Task: among 11 crystals with the zinc-blende structure, find one with a lattice parameter a of 4.34 Å, within 0.08 Å. Each candidate is calculated in turn with PET-MAD-S 1.6 in UPET.

Known values of the mean atomic mass for all candidates:

| candidate | mean atomic mass (u) |
|---|---|
| HfN | 96.2 |
| PtSe | 137.0 |
| YN | 51.5 |
| ZnTe | 96.5 |
| GaP | 50.3 |
| PbTe | 167.4 |
| BeTe | 68.3 |
| SnS | 75.4 |
| AlN | 20.5 |
| InAs | 94.9 |
| SiC | 20.0 |

Among crystals with the zinc-blende structure, earlier results link mean atomic mass and lattice parameter a. A higher mean atomic mass mostly means a larger lattice parameter a. We pick candidates on that basis. We begin with PbTe and get 7.27 Å. The value is too high. A lower mean atomic mass should help, so we try SiC (20.0 u). It gives 4.36 Å. So this is the crystal we wanted. It meets 4.34 Å.